# Finding the biaxial strain in the (001) plane that gives GaBP2 (P-4m2) the wanted band gap

The aim is to locate the biaxial strain in the (001) plane for which GaBP2 (P-4m2) has a band gap of 0.37 eV, accurate to 0.02 eV, and VASP 6.6.1 calculations at the PBEsol level serve this purpose. Calculations are available only at 0, +1, +2 and +3 %, so the answer has to be drawn from these settings.

Starting at 0 %, one obtains 0.23 eV. A value that is too low at the very end of the range leaves only the settings on one side to be tried, and the search accordingly moved to +2 %, where the result was 0.53 eV. On a linear estimate the target lies at about +0.9 %, and at +1 %, the nearest setting available, one obtains 0.38 eV. Since this meets the target of 0.37 eV within the tolerance, the search ended here, having required three runs in all.

For reference, the table below lists every run discussed so far, arranged in the sequence in which it was performed.

| strain (%) | band gap (eV) |
|---|---|
| 0 | 0.23 |
| 2 | 0.53 |
| 1 | 0.38 |